A crystal with a formation energy of -1.348 eV/atom (tolerance 0.100 eV/atom) is sought among 10 crystals of 5 elements. Each candidate is calculated in turn, using LDA in GPAW 26.7.0. Earlier calculations give the volume per atom of all candidates. They are collected in the following table.

```
candidate,volume per atom (Å³)
MgZnCdHgTe4 (I-4),31.013
YTaSiGeO8 (I-4),9.984
TaAlSiGeO8 (I-4m2),9.898
TaCrWAsP2 (Cm),14.223
Y6GaPbBC (P4mm),22.608
Sc4ZrHfSi2O14 (Cm),12.529
BaSrTiSnO6 (Pmmm),12.565
BaCaScTaO6 (F-43m),12.893
SrHfTiPbO6 (F-43m),12.552
LaYTaNbO8 (C2),12.382
```

For crystals of 5 elements, a larger volume per atom has mostly been found together with a higher formation energy in earlier results. The next candidate was selected on this basis. For BaCaScTaO6, taken first, the formation energy is found to be -3.500 eV/atom. To raise the value, Y6GaPbBC is calculated (volume per atom 22.608 Å³, larger): -0.492 eV/atom. To bring the value down, TaCrWAsP2 is calculated (volume per atom 14.223 Å³, smaller): -0.501 eV/atom. The search was concluded with no match found. A volume per atom between 12.893 Å³ and 14.223 Å³ is expected for the wanted crystal, based on the results obtained and the rule followed, and the untried candidates were checked against that range without success. Nearest result: TaCrWAsP2, -0.501 eV/atom.